Sought: a crystal among 8 crystals of two elements whose volume per atom is 20.7 Å³, within 0.4 Å³. The volume per atom is obtained with PBE0 in the unnamed plane-wave code, for one candidate at a time.

The candidates are listed below together with their known mean atomic mass.

| candidate | mean atomic mass (u) |
|---|---|
| RbBr (rock salt) | 83 |
| MgS (wurtzite) | 28 |
| AlP (wurtzite) | 29 |
| CaSe (CsCl type) | 60 |
| SnSe2 (CdI2 type) | 92 |
| MgTe (wurtzite) | 76 |
| NaI (rock salt) | 75 |
| MgSe (wurtzite) | 52 |

A trend known from earlier results for crystals of two elements was used: a higher mean atomic mass mostly goes with a larger volume per atom. SnSe2 is calculated first. A volume per atom of 26.3 Å³ is obtained. The last value lies above the target. Moving to a lower mean atomic mass, NaI (75 u) is calculated, and 33.9 Å³ is obtained. For NaI, the value moves away from the target, which shows that the mean atomic mass is not the only factor. The search is continued nonetheless. With the result too high, AlP is taken next, as its mean atomic mass of 29 u is lower. It gives 20.5 Å³. The target 20.7 Å³ is thereby met, so this crystal was taken as the one looked for.